TiAl (P4/mmm): solving for the pressure at a wanted c-axis product of resistivity and mean free path

For TiAl (P4/mmm), I searched for the pressure that gives a c-axis product of resistivity and mean free path of 10.240 ×10⁻¹⁶ Ω m² within 0.020 ×10⁻¹⁶ Ω m², using PBE in GPAW. Only 0, 1.5, 3 and 6 GPa can be run, and nothing in between.

I began at 6 GPa and got 9.983 ×10⁻¹⁶ Ω m². Too low at the extreme setting means the remaining settings are all on one side. The next run uses 1.5 GPa and returns 10.291 ×10⁻¹⁶ Ω m². The target is bracketed by 1.5 GPa and 6 GPa. At 3 GPa, between the two, the result is 10.237 ×10⁻¹⁶ Ω m². That is close enough to 10.240 ×10⁻¹⁶ Ω m² to be within the tolerance, so no further runs are needed. For exactly 10.240 ×10⁻¹⁶ Ω m², interpolation between the runs gives about 2.92 GPa.